This entry records the search for the biaxial strain in the (0001) plane at which the density of HgAs2O6 (P-31m) reaches 6.989 g/cm³, within 0.008 g/cm³. Each run is a PBEsol calculation performed in VASP 6.6.1. Calculations are available only at the following settings: 0, +0.75, +1.5 and +2.25 %.

Starting at 0 %, the value obtained is 7.097 g/cm³. So far the result is too high. It is known that stretching a crystal usually lowers its density. The search therefore moves to +0.75 %, which yields 7.044 g/cm³.

From the last two runs, a linear estimate puts the target at about +1.53 %. Of the settings available, +1.5 % lies closest, and there the result is 6.992 g/cm³. This is close enough to the target of 6.989 g/cm³ to satisfy the tolerance. The search therefore ends, having required three runs.

The following table records every run discussed here, in the sequence of execution.

| strain (%) | density (g/cm³) |
|---|---|
| 0 | 7.097 |
| 0.75 | 7.044 |
| 1.5 | 6.992 |